# Finding the strain along [0001] under uniaxial stress that gives NaNbO3 (R3c) a chosen band gap

We seek the strain along [0001] under uniaxial stress at which NaNbO3 (R3c) has a band gap of 5.201 eV, within 0.007 eV. The calculations use GLLB-SC in GPAW. Before these calculations, the structures had been relaxed with PBE. The search is limited to the settings -1.5, -0.75, 0, +0.75 and +1.5 %.

At 0 %, the first run yields 5.134 eV. The value is too low. With one run, the direction is unclear. We add a run at -1.5 %, with result 5.066 eV. A straight line through the last two runs reaches the target at about +1.48 %. The nearest available setting is +1.5 %. It gives 5.204 eV. That lies within the tolerance. The search took three runs.